# Locating a target maximum zone-centre phonon frequency without LO shift within crystals that contain tellurium

Among 14 crystals that contain tellurium, a crystal with a maximum zone-centre phonon frequency without LO shift of 380.59 cm⁻¹ (tolerance 9.00 cm⁻¹) is sought. Each candidate is calculated separately with PBE in the unnamed plane-wave code. The mean nearest-neighbour distance of each candidate, known from earlier calculations, is listed below.

| candidate | mean nearest-neighbour distance (Å) |
|---|---|
| CdHgTeS (P-4m2) | 2.68 |
| BaLiBiTeO6 (F-43m) | 2.14 |
| MgPb4Te2Se3 (R3m) | 3.08 |
| GePb3TeSe3 (Cm) | 2.84 |
| Ge2TeS (P4/mmm) | 2.88 |
| Zn4Te2SeS (Cm) | 2.48 |
| MgPb2Te2Se (P-3m1) | 3.06 |
| Cu3TeS3Cl (R3m) | 2.33 |
| CdHg2Te3 (C2) | 2.74 |
| LaTe (rock salt) | 3.24 |
| K2SiPbTe4 (C2/m) | 3.04 |
| Zn5Te2S3 (R3m) | 2.41 |
| GaAgTeSe (P4/mmm) | 2.86 |
| NbTeS (F-43m) | 2.60 |

The choice is guided by earlier results for crystals that contain tellurium: in these, the maximum zone-centre phonon frequency without LO shift is mostly lower where the mean nearest-neighbour distance is larger.

The search begins with BaLiBiTeO6, which gives 693.18 cm⁻¹. Above target. Selecting a larger mean nearest-neighbour distance: GePb3TeSe3, mean nearest-neighbour distance 2.84 Å, result 176.96 cm⁻¹. The two most recent results, on a straight line, reach the target at a mean nearest-neighbour distance of approximately 2.56 Å. Calculated next: NbTeS (2.60 Å), with 377.11 cm⁻¹. The value lies within the tolerance around the target of 380.59 cm⁻¹, so this crystal is the one sought.